We sought the thickness of a film with (10-10) faces at which the minimum direct gap of InP (wurtzite) reaches 1.000 eV within 0.040 eV, using LDA calculations in VASP. Calculations are available only at the following settings: 3.6, 7.1, 10.7 and 14.2 Å.

The search started at 14.2 Å with a result of 0.904 eV.

The first run used the extreme setting and returned a value that was too low. This left settings on a single side of it, of which 7.1 Å was tried next. The result was 1.153 eV.

Since the target falls between the values obtained at 7.1 Å and 14.2 Å, we chose 10.7 Å, which lies between them. This yields 1.001 eV.

This lies within the tolerance of the target value, and the search therefore stops here.

All of the calculations discussed in this section are listed below in the order of execution.

```
thickness (Å)	minimum direct gap (eV)
14.2	0.904
7.1	1.153
10.7	1.001
```